The question was at which biaxial strain in its plane the minimum direct gap of WMoSe4 (single layer) comes to 1.83 eV, within 0.01 eV. I answered it by calculations with HSE03 in VASP. The crystal structures had been relaxed beforehand with PBEsol. The calculations can only be carried out at 0, +1, +2 and +3 %, so the answer is limited to these settings.

The first run, at 0 %, gave 1.92 eV. With the extreme setting of the first run giving too high a result, every remaining candidate lay on a single side of it. Of these, +1 % was tried next, and the calculation returned 1.83 eV. As this is within the tolerance, no further runs were needed. The search took two runs in total.